Wanted is the strain along [110] under uniaxial stress at which the mean nearest-neighbour distance of NbMo (CsCl type) comes to 2.732 Å, give or take 0.002 Å. The answer comes from calculations with PBEsol in GPAW. The available settings are limited to -3, -2, -1 and 0 %.

The first run, at 0 %, gives 2.764 Å.

So far the value is too high. It is known that stretching a crystal usually moves its atoms apart. This points to -2 % as the next setting. The result is 2.731 Å. The result is close enough to the target. No further runs are needed.